Among 13 crystals of three elements, we seek a crystal whose transverse speed of sound equals 2.870 km/s to within 0.100 km/s. Candidates are calculated one after the other with MACE-MPA-0, using MACE.

The following table lists the candidates together with the mean atomic mass of each, already known.

```
candidate     structure  mean atomic mass (u)
Nb2AsP               Cc                    73
CoCuPd             P3m1                    76
GeSn2S3           P-3m1                    68
Al3CoCu            P3m1                    41
Mg6Te5Se           P31m                    72
Ti2CrN3           P-3m1                    32
Cs3CuO         P6_3/mmc                    96
CoPtSi4            R-3m                    61
PdPtSi     half-Heusler                   110
ScIn2N3          Cmc2_1                    53
Sc2Ni3S2           R-3m                    47
ZnFe2Se4         spinel                    70
MnAsS              Pnma                    54
```

Among crystals of three elements, a higher mean atomic mass has mostly gone with a lower transverse speed of sound in earlier results, and the choice is made accordingly.

1. The search begins with Mg6Te5Se. Its transverse speed of sound is 1.902 km/s.
2. The value lies below the target. Choosing a lower mean atomic mass, the next candidate is ScIn2N3 at 53 u, giving 2.854 km/s.

The crystal thus meets the target of 2.870 km/s, and no further candidate is examined.